This exercise looks for a formation energy of -0.6662 eV/atom, within 0.0600 eV/atom, among 15 crystals of four elements. Candidates are run one after the other with SevenNet-l3i5 in SevenNet. Previous calculations provide the mean nearest-neighbour distance of each candidate. The table lists them.

```
candidate            mean nearest-neighbour distance (Å)
Pd2IrRuGe2 (P-6m2)                                  2.57
Cd8Te3Se3S2 (Pmm2)                                  2.73
HfCr2CN2 (P3m1)                                     2.10
W3MoSi6Ge2 (C2/m)                                   2.63
SrCaHf2O6 (P4/mmm)                                  2.23
NiRu5Si3Ge3 (Imm2)                                  2.55
ZrRuPb2O6 (Amm2)                                    2.10
Na2Nb2Se3O3 (R3)                                    2.29
MgZnCdSe3 (P3m1)                                    2.56
MgZn2CdO4 (Pm)                                      2.02
NbCu2BiO6 (R-3)                                     1.95
TiIn2Co5N2 (I4/mmm)                                 2.10
Pb3TeSeS (P3m1)                                     3.10
Co2NiIrSi8 (R3m)                                    2.31
Al6CoNi3Ru2 (Cmmm)                                  2.52
```

Within crystals of four elements, earlier results show that the formation energy is mostly higher when the mean nearest-neighbour distance is larger. Candidates are chosen with this in mind.

Starting with Pb3TeSeS, we get -0.5007 eV/atom. We need a lower value and therefore a smaller mean nearest-neighbour distance. The next candidate, Cd8Te3Se3S2 (2.73 Å), yields -0.4171 eV/atom. The rule of thumb fails for Cd8Te3Se3S2, whose result moved away from the target. Since the mean nearest-neighbour distance is not the only factor, we keep searching. Since the value is above the target, the next choice is W3MoSi6Ge2, whose mean nearest-neighbour distance is smaller at 2.63 Å. The result is -0.2896 eV/atom. The result for W3MoSi6Ge2 moved away from the target, against the rule of thumb. The mean nearest-neighbour distance is therefore not all that counts, and the search goes on. Since the value is above the target, the next choice is Al6CoNi3Ru2, whose mean nearest-neighbour distance is smaller at 2.52 Å. The result is -0.7000 eV/atom. This crystal is the one that was looked for, and the search ends.